## Search among crystals of space group P4/mmm that contain oxygen for a given density

One candidate at a time, the density of 14 crystals of space group P4/mmm that contain oxygen is calculated with SevenNet-l3i5 in SevenNet until one lies within 0.10 g/cm³ of 6.05 g/cm³.

Known in advance, the mean atomic mass of the candidates is shown below.

| candidate | mean atomic mass (u) |
|---|---|
| HfNb2Pb3O9 | 75 |
| La3Al2RuO9 | 48 |
| Sr2RuBiO6 | 58 |
| SrHf2SnO6 | 66 |
| TiNbSn2O6 | 47 |
| TaPbNO2 | 87 |
| SrCaCu2O4 | 40 |
| Sr3Ti2PbO9 | 47 |
| Sr2NbAlO6 | 39 |
| SrTiAl2O6 | 29 |
| BaSrRh2O6 | 53 |
| CaZr2PbO6 | 53 |
| BaSr2Sn3O9 | 54 |
| Ba3HfNb2O9 | 61 |

Guiding the choice is a trend seen in earlier results for crystals of space group P4/mmm that contain oxygen, where a higher mean atomic mass mostly goes with a higher density.

A first calculation, for Sr2RuBiO6, yields a density of 6.57 g/cm³. This is too high, so a crystal with a lower mean atomic mass is next: BaSrRh2O6, with 53 u. It gives 6.64 g/cm³. This does not follow the rule of thumb: BaSrRh2O6 lies further from the target than before, so more than the mean atomic mass is involved. The search continues. With the result too high, TiNbSn2O6 is chosen for its lower mean atomic mass of 47 u. It yields 6.02 g/cm³. After three runs, TiNbSn2O6 reaches 6.02 g/cm³ and so meets the target of 6.05 g/cm³.